Using MACE at the MACE-MPA-0 level, we search for the strain along [001] under uniaxial stress at which Si3Ge (Cm) attains a transverse strain of −0.44 %, to within 0.05 %. The settings considered here are limited to -2, -1, +1 and +2 %.

At −1 %, the first run returns 0.24 %. The present value is too high. Because a crystal that is stretched in one direction usually shrinks across it, the appropriate next setting is +1 %, and this yields −0.23 %. A linear estimate from the two latest runs gives approximately +1.9 %. Running at the nearest available setting, +2 %, yields −0.47 %. The result agrees with −0.44 % to within the tolerance, so the search ends here, after three runs in total.